Among 9 crystals that contain sulfur, a crystal with an effective hole mass within 0.01 mₑ of 0.39 mₑ is sought. Each candidate is calculated in turn with SCAN+rVV10, using VASP 6.6.1. Before these calculations, all structures had been relaxed with r2SCAN. Earlier calculations give the band gap for every candidate, as shown in the following table.

```
candidate      structure  band gap (eV)
CuSiAsS              R3m           0.36
CaAu2SiS4           I222           1.39
Zn3Ga3SbAs2S3         Cm           0.90
ZnIn4P4S             R3m           0.88
CaAg2SiS4           I222           0.82
Ca2AgAu3Si2S8         P2           1.23
Ca2Ag3AuSi2S8         P2           1.47
CaAgAuSiS4            C2           1.02
Zn3Ga3Sb2AsS3         Cm           0.48
```

Earlier results for crystals that contain sulfur show that those with a larger band gap mostly have a larger effective hole mass. This trend guides the choice of candidates.

The search begins with Ca2AgAu3Si2S8. Its effective hole mass is 0.52 mₑ. This lies above the target. With its smaller band gap of 1.02 eV, CaAgAuSiS4 is calculated next and gives 0.45 mₑ. Joining the last two results by a straight line gives about 0.84 eV as the band gap for the target. CaAg2SiS4, with 0.82 eV, is nearest among those left and gives 0.39 mₑ. This crystal meets the target of 0.39 mₑ within the tolerance, and the search stops.